Goal: a formation energy of -0.8755 eV/atom ± 0.1000 eV/atom among 14 crystals that contain strontium. Candidates are calculated one by one (PBE, CP2K 2026.2). Volume per atom for each candidate, from earlier calculations:

| candidate | structure | volume per atom (Å³) |
|---|---|---|
| SrMoO3 | cubic perovskite | 12.889 |
| SrHf2PbO6 | Pmm2 | 14.253 |
| SrSn2PbO6 | P4/mmm | 14.282 |
| SrLi3InTe4 | P-43m | 34.190 |
| SrPb2F6 | I4/mmm | 18.762 |
| BaSrTa2N2O4 | I-42m | 13.676 |
| SrCaCu2Se4 | P4/mmm | 24.460 |
| Sr4NbBiO8 | C2/m | 17.052 |
| SrTaSbO6 | F-43m | 14.096 |
| Sr2I2O | Cmmm | 31.933 |
| BaSrHfTiO6 | Pmmm | 13.504 |
| SrZn2As2 | P4/nmm | 21.999 |
| SrTiO3 | Amm2 | 12.425 |
| Sr3HfVO7 | I4mm | 13.947 |

The choice is guided by earlier results for crystals that contain strontium: a larger volume per atom mostly means a higher formation energy. First: SrHf2PbO6, giving -3.0196 eV/atom. The result is too low. Sr2I2O, with the larger volume per atom of 31.933 Å³, follows and gives -2.0109 eV/atom. Too low. Next is SrLi3InTe4, whose volume per atom is larger (34.190 Å³). Result: -0.7776 eV/atom. The result meets -0.8755 eV/atom within the tolerance, and this crystal is the one looked for.